The task was to find the biaxial strain in the (0001) plane at which the strain normal to the plane of RuRe (P3m1) reached -1.06 %, within 0.20 %. This was answered with calculations using PBEsol in VASP 6.6.1. Runs could be carried out only at -3, -1.5, +1.5 and +3 %.

We started at +3 %, which gave -1.87 %. The value at that point was too low. Since a crystal that is stretched in a plane usually gets thinner across it, the next run used +1.5 %, which gave -0.95 %. This met the requirement, and no further runs were made. Interpolation between the runs placed the exact value of -1.06 % at about +1.68 %.